### Shear strain between [100] and [001] needed to reach a target mean nearest-neighbour distance in CoPt2Si6 (I4/mmm)

The task is to find the shear strain between [100] and [001] at which CoPt2Si6 (I4/mmm) has a mean nearest-neighbour distance of 2.3977 Å, to within 0.0010 Å. The calculations use PBE in CP2K. For this question, results exist at 0, +2.25, +4.5 and +6.75 % only.

The search starts at +4.5 %, and the value there is 2.4038 Å. That lies too high. To learn which way the value moves, a second run is made at 0 %. It gives 2.4175 Å. Drawing a straight line through the last two points gives about +6.5 % for the target. The nearest setting we can use is +6.75 %. It gives 2.3972 Å. This is within the tolerance, so the search ends here.